**A target band gap among crystals of three elements**

The search covers 9 crystals of three elements and stops at one whose band gap is 3.9 eV, within 0.1 eV. Calculations use PBE+rVV10L in VASP, one candidate per run. These calculations start from structures relaxed with another method, r2SCAN.

Each candidate's mean atomic mass is available in advance and appears in the table below.

```
candidate	structure	mean atomic mass (u)
K3Na3Bi2	P-6m2	76
VAg3O4	I-42m	55
TaNbO5	P1	51
Na3VO4	I-42m	23
InAlN2	P-6m2	42
HfWSi4	Amm2	79
TiAl6Ru3	Amm2	51
Zr3HfO8	P4/mmm	48
Si14GeSn	Cm	37
```

Earlier results for crystals of three elements show that those with a higher mean atomic mass mostly have a smaller band gap. The search uses this to choose the next candidate.

For K3Na3Bi2, the first candidate, the result is 0.0 eV. The result is too low, so the next candidate has a lower mean atomic mass: InAlN2, with 42 u. It gives 0.7 eV. The result lies below the target. Next is Na3VO4, whose mean atomic mass of 23 u is lower, and the calculation gives 3.9 eV. The result is close enough to the target, and the search stops at this crystal.